Dependence of the mean nearest-neighbour distance of Ti3AlN (Pm-3m) on share of Al replaced by In

The aim was to find the share of Al replaced by In that brings the mean nearest-neighbour distance of Ti3AlN (Pm-3m) to 2.2804 Å, within 0.0020 Å. The calculations used MACE-MPA-0 in MACE. The accessible settings are restricted to 0, 25, 50, 75 and 100 %.

The starting point was 50 %, which gave 2.2526 Å.

Since one run alone gives no direction and the value was too low, a second run followed at 100 %. It yielded 2.2797 Å. This lies within the tolerance of the target value. No further runs are needed.